**Searching films that contain indium for a crystal with a wanted surface energy**

Among 13 films that contain indium, we look for a surface energy of 2.3 J/m², allowing 0.1 J/m². Candidates are calculated one after another with r2SCAN in VASP 6.6.1.

From earlier calculations, the candidates have the following values of mean nearest-neighbour distance.

```
candidate         crystal structure    film  mean nearest-neighbour distance (Å)
Ga3In2SbAs4(100)              I-4m2   8.4 Å                               2.5197
Sc2AlIn2N5(100)                C2/m   9.1 Å                               2.1163
ScAl2InN4(11-20)               P3m1   8.3 Å                               1.9066
Li2InNi(110)                  F-43m   8.7 Å                               2.5651
InCl(001)                      Cmcm   6.7 Å                               2.7787
In2Au(110)             antifluorite  11.6 Å                               2.8270
InN(110)                zinc blende   8.8 Å                               2.1210
Al2InSb3(010)                  Imm2  20.0 Å                               2.6923
InAlSb2(11-20)                  R3m   6.7 Å                               2.7088
Ga2InAsP2(010)                   Cm   6.0 Å                               2.3862
InSb(110)               zinc blende   4.6 Å                               2.7928
MgGaIn2(110)                  I-4m2   4.4 Å                               2.9985
YSc2InN4(100)                I4/mmm   9.3 Å                               2.2378
```

Since earlier results for films that contain indium mostly pair a larger mean nearest-neighbour distance with a lower surface energy, we choose candidates accordingly.

We start with Ga3In2SbAs4(100), which gives 0.6 J/m². The value is too low, and Sc2AlIn2N5(100), having a smaller mean nearest-neighbour distance of 2.1163 Å, is therefore examined. It gives 2.8 J/m². Fitting a straight line to the last two results gives a mean nearest-neighbour distance near 2.2080 Å. Running YSc2InN4(100), at 2.2378 Å, yields 1.1 J/m². A straight line through the last two results puts the target at a mean nearest-neighbour distance of about 2.1520 Å. The closest remaining candidate is InN(110) (2.1210 Å), which gives 1.5 J/m². The search ends without a hit. Going by the results so far and the rule we followed, the mean nearest-neighbour distance of the wanted crystal should lie between 2.1163 Å and 2.1210 Å. None of the untried candidates meets this. For reference, the nearest result was 2.8 J/m², for Sc2AlIn2N5(100).